For Sn3Se4S2 (single layer), the aim is to locate the biaxial strain in its plane at which the minimum direct gap equals 0.857 eV within 0.006 eV. The runs below were done with PBEsol in VASP 6.6.1. Calculations for this entry are available only at -0.8, 0, +0.8 and +1.6 %.

The opening run is made at 0 % and comes out at 0.808 eV. That falls short of the target, but one run alone does not reveal the direction to take. A second run at +0.8 % yields 0.838 eV. Taking a straight line through the previous two runs, the target falls at about +1.31 %, and the closest setting that can be used, +1.6 %, produces 0.867 eV. The search ends without a setting inside the tolerance. The target of 0.857 eV lies between the results for +0.8 % and +1.6 %, which are neighbours among the available settings, but both miss it. The closest is +1.6 %, with 0.867 eV. Interpolating linearly between them places the target at roughly +1.32 %.

For reference, every run mentioned so far appears below, in the sequence in which it was performed.

```
strain (%)  minimum direct gap (eV)
0                             0.808
0.8                           0.838
1.6                           0.867
```